## Finding the biaxial strain in the (001) plane that gives SiO2 (P4_12_12) a chosen minimum direct gap

We want to find the biaxial strain in the (001) plane at which SiO2 (P4_12_12) has a minimum direct gap of 5.962 eV, give or take 0.005 eV. To do so, we run calculations with PBE in GPAW 26.7.0. These calculations start from structures that had already been relaxed, using PBEsol rather than the method applied here. It helps to keep in mind that the calculations cover just -1.5, -0.75, 0, +0.75 and +1.5 %, and nothing beyond these settings.

Starting at 0 %, the calculation returns 6.003 eV.

Since the result lies above the target and one run says nothing about the trend, a second run follows at −1.5 %. The result is 5.960 eV. The target of 5.962 eV has now been reached closely enough, and the search finishes after two runs.